## Finding the biaxial strain in the (100) plane at which MgZnSe2 (Cm) reaches a target band gap

Which biaxial strain in the (100) plane gives MgZnSe2 (Cm) a band gap of 2.92 eV? We accept results within 0.02 eV. The calculations use VASP 6.6.1 with LAK. The crystal structures were relaxed beforehand with r2SCAN. The choice is limited to -1.6, -0.8, 0, +0.8 and +1.6 %. A run at a setting in between is not possible.

We begin with +1.6 % and obtain 2.86 eV.

The first run used the setting at one end of the range, and its result was too low. Only settings on one side remain. The next run uses +0.8 % and gives 2.96 eV. So none of the available settings works. The results for the neighbours +0.8 % and +1.6 % enclose 2.92 eV, yet both lie outside the tolerance. The nearer one is +0.8 %, with 2.96 eV. A straight line through both results reaches 2.92 eV near +1.12 %.